## The biaxial strain in the (001) plane that gives YNbSiGeS8 (I-4m2) a chosen density

For YNbSiGeS8 (I-4m2), the aim is to locate the biaxial strain in the (001) plane at which the density equals 3.60 g/cm³ within 0.01 g/cm³. The runs below were done with LDA in VASP. For this question the available runs cover -3, -2, -1 and 0 % only.

A first calculation at 0 % returns 3.55 g/cm³.

The value so far is too low, and since stretching a crystal usually lowers its density, the next setting to try is -2 %, which gives 3.66 g/cm³.

By a linear estimate from the last two runs, the target should lie near -0.9 %. Using the closest available setting, -1 %, gives 3.60 g/cm³.

With this the result falls inside the tolerance, so no further runs are needed.